### Finding the share of S replaced by Se that gives a target lattice parameter c for YS (rock salt)

The aim is the share of S replaced by Se at which YS (rock salt) has a lattice parameter c of 5.59 Å (tolerance 0.01 Å). Runs were done with PBEsol in GPAW. The setting can only take the values 0, 33.3, 66.7 and 100 %.

A first run at 33.3 % yields 5.53 Å. The value is below target. To find the direction, a second run at 100 % gives 5.68 Å.

A straight line through the last two runs hits the target at about 60 %. The nearest available setting is 66.7 %, which gives 5.59 Å. That is within the tolerance of the target, so the search stops here after three runs.